At which pressure does the volume per atom of HfSn3O8 (P-42m) reach 11.20 Å³, within 0.02 Å³? Calculations with r2SCAN in VASP answer this question. At present, runs can be set up at 0, 2, 4 and 6 GPa only.

At 0 GPa, the first run gives 11.31 Å³. It is known that pressure lowers the volume per atom. As the current value is too high, the next setting is 4 GPa, and it gives 11.07 Å³. Drawing a straight line through the last two results puts the target near 1.8 GPa, so the next run is at 2 GPa. It gives 11.19 Å³. This lies within the tolerance, and the search ends here.